Question: which biaxial strain in the (100) plane gives Cu4Ag3Pt (Pmm2) a mean nearest-neighbour distance of 2.6244 Å, to within 0.0009 Å? Runs with VASP 6.6.1 at the r2SCAN level settle it. The possible settings are 0, +0.5, +1 and +1.5 %, and no others.

At 0 %, the starting value is 2.6305 Å. With the first run at an extreme setting and its value too high, the search can only continue to one side. +0.5 % gives 2.6264 Å. Continuing in the same direction to +1 % gives 2.6220 Å, since the last step was not enough. No setting meets the target. +0.5 % and +1 % are neighbouring settings whose results bracket 2.6244 Å, but neither is within tolerance. The closest is +0.5 %, with 2.6264 Å, and a straight line between the two reaches the target at about +0.73 %.